The question was which of 9 point defects in crystals that contain carbon had a change in volume per atom of −1.50 %, within 0.30 %. The change in volume per atom was calculated for one candidate at a time with LAK in VASP 6.6.1.

Values of distance to the site's neighbours from earlier calculations were available for all candidates and are given below.

```
candidate  crystal structure                     defect  mean distance to neighbours (Å)
SiC                     P3m1                      20% P                             1.85
Si6Ge5C                   Cm                      20% P                             2.31
Si3C                    P3m1  O-doped, cell of 36 atoms                             2.16
Ti4WC5                  R-3m                      20% P                             2.51
HfTiC2                  C2/m                     25% Nb                             2.27
Hf2Ta3C5              I4/mmm                      20% O                             2.32
Ti3VC2N2                 R3m                      25% S                             2.52
Zr3Ta2C5                R-3m                      20% N                             2.34
Si5Ge2C3               I-4m2                    16.7% N                             1.99
```

The search was guided by a trend seen earlier for point defects in crystals that contain carbon: where the distance to the site's neighbours was larger, the change in volume per atom was mostly larger as well. The first candidate was Ti3VC2N2 with 25% S, whose change in volume per atom came out as 6.37 %. To bring the value down, O-doped Si3C was calculated next, its distance to the site's neighbours being 2.16 Å and thus smaller. The result was −0.93 %. A candidate with a smaller distance to the site's neighbours was needed because the result was too high. Si5Ge2C3 with 16.7% N, with 1.99 Å, gave −0.24 %. For Si5Ge2C3 with 16.7% N, the result departed from the target in spite of its distance to the site's neighbours, so the rule of thumb did not fully hold. Since the value exceeded the target, the next candidate was SiC with 20% P, with a smaller distance to the site's neighbours of 1.85 Å. Its result was −1.50 %. The search ended here, since this was the crystal that had been sought.